At which biaxial strain in the (0001) plane does the mean nearest-neighbour distance of Sn3TeSe2 (P-3m1) reach 3.010 Å, within 0.001 Å? We answer this with PBEsol calculations in GPAW 26.7.0. We can only run the calculation at the following settings: -1.5, -0.75, 0, +0.75 and +1.5 %.

The first run, at -1.5 %, gives 2.989 Å. So far the result is too low. We know that stretching a crystal usually moves its atoms apart, and this tells us which side to move to. The next setting is 0 %, and it gives 3.003 Å. Fitting a straight line through the last two results gives about +0.75 %. The next run is at +0.75 %, as close as we can get, and it gives 3.009 Å. This matches the target of 3.010 Å within the tolerance, so the search stops after three runs.